### Finding the biaxial strain in the (001) plane that gives TiO2 (I4_1/amd) a chosen in-plane stress

Runs with PBEsol in VASP are used to find the biaxial strain in the (001) plane that brings the in-plane stress of TiO2 (I4_1/amd) to 2.8 GPa, within 0.6 GPa. Calculations are available only at -2, -1, +1 and +2 %.

The first result, at -2 %, is -5.4 GPa. The value so far is too low. Since more stretching needs more tensile stress, the next setting is -1 %, which gives -2.7 GPa. A straight line through the last two runs reaches the target at about +1.0 %. The nearest available setting, +1 %, gives 2.9 GPa. This meets the target of 2.8 GPa within the tolerance after three runs.